Which of 9 crystals of space group Cm has a volume per atom of 12.836 Å³, within 0.800 Å³? To answer this, the volume per atom is calculated for one candidate at a time with PET-MAD-S 1.6 in UPET.

Known values of mean atomic mass for the candidates are as follows.

```
candidate,mean atomic mass (u)
ZrHfSi2C4,46.7
Si2Ge3Pb5,131.0
Al2InBi2As,110.3
TaNbC2,74.5
Si3GeC6,22.9
Ge2Sn3C,85.6
Ba4CdSnAs4,108.0
Al6SbAs4P,51.2
AlGaSbAs,73.3
```

The choice is guided by earlier results for crystals of space group Cm: within that group, those with a higher mean atomic mass mostly show a larger volume per atom. For AlGaSbAs, the first candidate, the volume per atom comes out at 25.911 Å³. Too high, so the search moves to a lower mean atomic mass. Si3GeC6, at 22.9 u, yields 9.738 Å³. Since the result falls short of the target, ZrHfSi2C4 is chosen next for its higher mean atomic mass of 46.7 u. Its value is 12.662 Å³. This is the crystal sought, as its value is close enough to 12.836 Å³.